This search looks for the share of Ge replaced by Si that brings the lattice parameter a of Ge (diamond) to 5.54 Å. A deviation of up to 0.01 Å is accepted. All runs use Tersoff in LAMMPS. Calculations could be carried out at 0, 25, 50, 87.5 and 100 % and at no other settings.

The starting point is 87.5 %. It gives 5.46 Å. This is too low. One run does not show which direction to go, so a second run is made at 25 %. It gives 5.60 Å.

A linear estimate from the last two points puts the target near 52 %. We run at 50 %, the closest setting available. The result is 5.54 Å. The result falls within the tolerance. In total, the search took three runs.